## Pressure as a control on the density of Na2LiSc3S6 (P2/m)

The aim here is to find the pressure at which Na2LiSc3S6 (P2/m) attains a density of 2.84 g/cm³, to within 0.03 g/cm³. The density is computed with PBE in VASP 6.6.1. It should be kept in mind that the calculations were restricted to 0, 5, 10 and 20 GPa.

A first calculation at 10 GPa gives a value of 3.16 g/cm³. The current value is too high, and the physics offers a clear guide here: pressure raises the density. Following this, the search turns to 5 GPa, where the value is 3.01 g/cm³. From a linear estimate based on the last two runs, the target should lie near −0.7 GPa. A run at the nearest available setting, 0 GPa, gives 2.82 g/cm³. With the result now inside the tolerance, the search ends. It required three runs in all.